To find a crystal among 13 crystals that contain aluminium with a band gap of 0.67 eV (within 0.10 eV), I calculated candidates one at a time using r2SCAN+D3(BJ)-ATM in the unnamed code.

Based on earlier calculations, the candidates have the following formation energy:

```
candidate             formation energy (eV/atom)
MgZnAl4O8 (F-43m)                         −3.107
AlAgTe2 (Amm2)                            −0.164
Al2Sn (antifluorite)                       0.401
Sc3Al3In5BN12 (P31m)                      −0.893
AlGa2As3 (Imm2)                           −0.498
CaAlAsO (P6_3mc)                          −2.094
ZnAlNO (Pca2_1)                           −1.706
AlIn5N6 (P31m)                            −0.372
AlGaAu2O4 (R-3m)                          −1.720
Al3Sb2As (P3m1)                           −0.314
AlGa2InAs4 (Amm2)                         −0.446
LaAl2BiO6 (R32)                           −2.972
Sc2AlInN4 (Cm)                            −1.385
```

Among crystals that contain aluminium, a higher formation energy mostly goes with a smaller band gap, at least in earlier results. That is a useful guide here.

Starting with Sc2AlInN4, the result is 1.71 eV.

Too high. Moving to a higher formation energy, the next candidate is AlGa2As3 at −0.498 eV/atom, giving 1.55 eV.

That is too high, so a crystal with a higher formation energy comes next: Al2Sn, whose formation energy is 0.401 eV/atom. It gives 0.00 eV.

From a linear estimate, the target should be near a formation energy of 0.012 eV/atom. Among the remaining crystals, AlAgTe2 (−0.164 eV/atom) is closest and gives 0.00 eV.

Too low. Moving to a lower formation energy, the next candidate is AlGa2InAs4 at −0.446 eV/atom, giving 0.89 eV.

Based on a straight line through the previous two results, a formation energy of about −0.376 eV/atom should do it. That makes AlIn5N6 (−0.372 eV/atom) the best choice left, and it gives 0.63 eV.

Close enough: this is the crystal that was wanted.